Runs in GPAW 26.7.0 with PBE0@PBE are used to find the thickness of a film with (110) faces at which the electron affinity of MgO (rock salt) comes to 1.866 eV, to within 0.003 eV. The structures used here were relaxed in advance at the r2SCAN level. The available settings are 6, 10.4, 14.9 and 19.3 Å, and no others.

First run at 10.4 Å: the result is 1.925 eV. That is too high, and one run does not show which way to go. A second run at 19.3 Å gives 1.868 eV. That is within the tolerance, so the search ends here.